# NbW3S8 (P-6m2): strain along [0001] under uniaxial stress needed for a given density

At which strain along [0001] under uniaxial stress does NbW3S8 (P-6m2) have a density of 7.43 g/cm³? Tolerance 0.01 g/cm³. Runs use GFN1-xTB in tblite. The available settings are -2, -1, 0, +1 and +2 %. Nothing in between can be run.

Started at 0 %. Result: 7.36 g/cm³.

The result is too low. From physics, stretching a crystal usually lowers its density. So the search goes to -1 %. It gives 7.43 g/cm³. That is within the tolerance. We stop here.